# Dependence of the lattice parameter c of ZrWSnSe6 (P3m1) on pressure

The pressure is sought at which ZrWSnSe6 (P3m1) has a lattice parameter c of 17.8498 Å, with a tolerance of 0.0500 Å. Calculations with rev-vdW-DF2 in VASP 6.6.1 decide the question. The set of permitted settings is restricted to 0, 2, 4 and 6 GPa.

Starting at 0 GPa, the result is 18.3402 Å. The setting 2 GPa is chosen next, since the value so far is too high and pressure usually shortens the lattice parameters. The calculation at 2 GPa gives 17.8163 Å. The tolerance is met, and no further runs are needed. The search took two runs. By interpolation, the setting for exactly 17.8498 Å is about 1.87 GPa.